Control of the minimum direct gap of SiGeN2O (P2_1) by biaxial strain in the (010) plane

Calculations with HSE06@PBE in GPAW 26.7.0 were used to find the biaxial strain in the (010) plane at which SiGeN2O (P2_1) has a minimum direct gap of 5.52 eV, within 0.02 eV. Structural relaxation was carried out earlier with a separate method, PBEsol. No setting other than -1.5, -0.75, 0, +0.75 and +1.5 % is accessible to the calculations.

We started at +0.75 % and obtained 5.29 eV. The value was too low, but one run cannot show the direction. We therefore ran a second calculation at -0.75 % and obtained 5.53 eV. This lies within the tolerance of the target value. No further runs are needed.